### Searching crystals with the cubic perovskite structure for a target Debye temperature

The aim is to find, among 11 crystals with the cubic perovskite structure, one with a Debye temperature of 429 K (tolerance 10 K). Candidates are calculated one by one using MACE-MPA-0+D3(BJ) in MACE.

The table below lists the mean nearest-neighbour distance of each candidate, taken from earlier calculations.

| candidate | mean nearest-neighbour distance (Å) |
|---|---|
| MgTiO3 | 2.070 |
| BaZrO3 | 2.292 |
| SrTiO3 | 2.121 |
| GaBiO3 | 2.099 |
| SrSnO3 | 2.211 |
| PbZrO3 | 2.266 |
| BaSnO3 | 2.251 |
| RbPbI3 | 3.410 |
| BaTiO3 | 2.169 |
| SrZrO3 | 2.260 |
| LaGaO3 | 2.105 |

Among crystals with the cubic perovskite structure, a larger mean nearest-neighbour distance has mostly gone with a lower Debye temperature in earlier results. The search used this as a guide.

A first calculation for BaSnO3 returns 479 K.

To bring the value down, a candidate with a larger mean nearest-neighbour distance is needed. PbZrO3, whose mean nearest-neighbour distance is 2.266 Å, gives 424 K.

Target reached: PbZrO3 gives 424 K, after two runs in total.